The question is which of 12 crystals of two elements has a minimum direct gap of 1.398 eV, within 0.200 eV. The minimum direct gap is calculated with HSE06 in VASP, one candidate after the other. Structure relaxation was done with r2SCAN prior to the calculations listed here.

Known mean atomic mass of each candidate:

| candidate | structure | mean atomic mass (u) |
|---|---|---|
| BSb | wurtzite | 66.3 |
| BeTe | zinc blende | 68.3 |
| SnO2 | I4_1/amd | 50.2 |
| Sc2O3 | C2/m | 27.6 |
| ZrSe2 | I-42d | 83.1 |
| Bi2O3 | P-4b2 | 93.2 |
| IrSb3 | Im-3 | 139.4 |
| ZrO2 | Pca2_1 | 41.1 |
| Al2Ru | Fddd | 51.7 |
| MgS2 | R-3m | 29.5 |
| SiGe | R-3m | 50.4 |
| SnO2 | fluorite | 50.2 |

For crystals of two elements, earlier results link the two properties. Those with a higher mean atomic mass mostly have a smaller minimum direct gap. The next candidate is chosen on this basis.

Candidate 1 is ZrSe2, with a result of 2.697 eV. Above the target, so we move to a higher mean atomic mass. Bi2O3 has 93.2 u and gives 1.382 eV. This is the crystal the search looked for.